# Finding the pressure that gives Zn5CdS6 (P3m1) a chosen density

Target: a density of 4.353 g/cm³ for Zn5CdS6 (P3m1), within 0.004 g/cm³. The setting to vary is the pressure. All runs use r2SCAN in GPAW 26.7.0. The search is limited to 0, 0.5, 1 and 1.5 GPa. Runs cannot be made at any other setting.

A first calculation at 0 GPa gives 4.296 g/cm³. The value so far is too low. It is known that pressure raises the density. The next setting is therefore 0.5 GPa. It gives 4.324 g/cm³. The last two runs define a straight line. It meets the target near 1.02 GPa. The run is made at 1 GPa, the nearest setting, and gives 4.352 g/cm³. This lies within the tolerance. The search took three runs.